# Finding the biaxial strain in the (0001) plane that gives InN (wurtzite) a chosen volume per atom

For InN (wurtzite) we are looking for the biaxial strain in the (0001) plane that gives a volume per atom of 16.507 Å³, with a tolerance of 0.020 Å³. The calculations use LAK in VASP. The settings we can run are -0.75, 0, +0.75 and +1.5 %, and those are the only ones available to us.

Starting at 0 %, we get 16.224 Å³.

Here the physics tells us where to go: stretching a crystal usually gives it more volume. Our value is too low, so we step to +1.5 % and get 16.503 Å³. That is within the tolerance, and the search stops after two runs.